Goal: a band gap of 6.392 eV (within 0.008 eV) for LiSiBO4 (I-4), reached by changing the biaxial strain in the (001) plane. Calculations were done with PBEsol+D3(BJ) in GPAW. The structures used here had been relaxed beforehand with PBEsol. The possible settings were -0.8, 0, +0.8 and +1.6 %, and runs were restricted to these.

At -0.8 %, the first calculation gave 6.557 eV. After the first run at the end of the range gave too high a value, the only settings left were on one side of it. We ran +0.8 % next. The result was 6.454 eV. A linear estimate from the last two runs gave about +1.76 %. At +1.6 %, the nearest available setting, the result was 6.397 eV. It lay within the tolerance, and the search stopped there.